Here the goal is an energy above the undeformed crystal of 3.3 meV/atom for InP (zinc blende), within 0.7 meV/atom, and the setting to vary is biaxial strain in the plane normal to [001]. All runs use r2SCAN in the unnamed plane-wave code. Settings other than -3, -2.5, -2, -1.5, -1 and -0.5 % could not be run, so only those values are covered.

Starting at -2 %, the result is 6.3 meV/atom.

Given that the energy rises as the crystal is deformed further and that the result is too high, -1.5 % is next. That run returned 3.5 meV/atom. Close enough: the result is within tolerance, and two runs were needed in total.